**Density of states near the Fermi level among crystals with the rock-salt structure**

For 12 crystals with the rock-salt structure, the density of states near the Fermi level is not yet known. The crystal that reaches 0.46 states/eV per atom, within 0.03 states/eV per atom, is located by calculating the candidates successively with WC+SOC in Elk. Structural relaxation preceded these calculations and was carried out with PBEsol. The candidates, together with their known mean atomic mass, are as follows:

\begin{tabular}{lr}
\hline
candidate & mean atomic mass (u) \\
\hline
MnTe & 91.27 \\
InTe & 121.21 \\
LuN & 94.49 \\
RhTe & 115.25 \\
ZnTe & 96.49 \\
HfC & 95.25 \\
ScN & 29.48 \\
LaTe & 133.25 \\
AlTe & 77.29 \\
TaC & 96.48 \\
BiTe & 168.29 \\
TiC & 29.94 \\
\hline
\end{tabular}

The choice follows a trend seen in earlier results for crystals with the rock-salt structure, in which a higher mean atomic mass mostly goes with a higher density of states near the Fermi level. The first calculation concerns MnTe, and the result is 0.77 states/eV per atom. Since the value is too high, TiC is calculated next, its mean atomic mass (29.94 u) being lower. The result is 0.15 states/eV per atom. A higher mean atomic mass is called for, as the last value was too low. For AlTe, with a mean atomic mass of 77.29 u, the calculation gives 0.44 states/eV per atom. The search thus ends with this crystal, whose value matches the target of 0.46 states/eV per atom within the tolerance.